This search aims to identify, among 12 crystals of space group I-4, one whose Young's modulus equals 56.1 GPa within 5.0 GPa. The Young's modulus of each candidate is computed individually with SevenNet-0 in SevenNet. Values of the mean nearest-neighbour distance from earlier calculations are available for all candidates and are collected below.

```
candidate,mean nearest-neighbour distance (Å)
Mg4SiGeO8,1.792
SiGeSn2O8,1.801
LiPbBO4,1.651
CaMgNi4O8,1.942
LuYV2O8,1.855
Li2ZnSnS4,2.393
HfNbSi2O8,1.747
Al4GaP5,2.381
Cu2SnPbTe4,2.704
SnSiO4,1.691
ZnCdSi2Bi4,2.764
Zn2GeSnAs4,2.510
```

Among crystals of space group I-4, earlier results indicate that a larger mean nearest-neighbour distance mostly goes with a lower Young's modulus. The search uses this as a guide.

The first calculation concerns Mg4SiGeO8. Its Young's modulus comes out at 106.2 GPa.

As the value is too high, a candidate with a larger mean nearest-neighbour distance is selected, namely CaMgNi4O8, with 1.942 Å. Its result is 59.0 GPa.

This crystal is therefore the one sought, and the search ends here.